This memo reports a search among 15 films that contain scandium for one with a density of states near the Fermi level of 0.565 states/eV per atom, to within 0.040 states/eV per atom. Candidates are calculated one after another with PBEsol using VASP. Below are the candidates with their mean nearest-neighbour distance, obtained in earlier calculations.

```
candidate          crystal structure                     film  mean nearest-neighbour distance (Å)
LaScGe(100)                   I4/mmm                    4.3 Å                                 2.81
Sc3In(111)                         –   8 Å, In at the surface                                 3.12
ScN(110)                   rock salt                   11.1 Å                                 2.16
Sc2TiNbGa4(110)                    –   8 Å, Ti at the surface                                 2.79
Sc5Al6In9(111)                     –  13 Å, Al at the surface                                 3.05
Sc2CdAgGe2(10-10)                  –   8 Å, Cd at the surface                                 2.69
LuSc2N3(10-10)                 P-3m1                    8.4 Å                                 2.08
Sc2InNi2(100)                      –   7 Å, Ni at the surface                                 2.54
ScZrGa2(110)                    Pmmm                    4.8 Å                                 2.85
Sc2Ni2Sn(100)                 P4/mbm                   10.5 Å                                 2.56
Sc2GaPd2Sb(110)                    –   9 Å, Ga at the surface                                 2.59
ScTaAlGa(110)                   Pmm2                    9.4 Å                                 2.73
Lu2ScAg3(110)                      –   7 Å, Lu at the surface                                 2.88
ScTaAl2(100)                  Pmn2_1                    3.8 Å                                 2.66
LaScAg2(110)                       –  10 Å, La at the surface                                 2.91
```

Among films that contain scandium, a larger mean nearest-neighbour distance has mostly gone with a higher density of states near the Fermi level in earlier results, and the search uses this as a guide. First up is ScTaAlGa(110), at 0.778 states/eV per atom. Next, Sc2Ni2Sn(100), picked for its smaller mean nearest-neighbour distance of 2.56 Å because the last value was too high. It returns 0.564 states/eV per atom. Since this crystal fits, the search stops after two runs.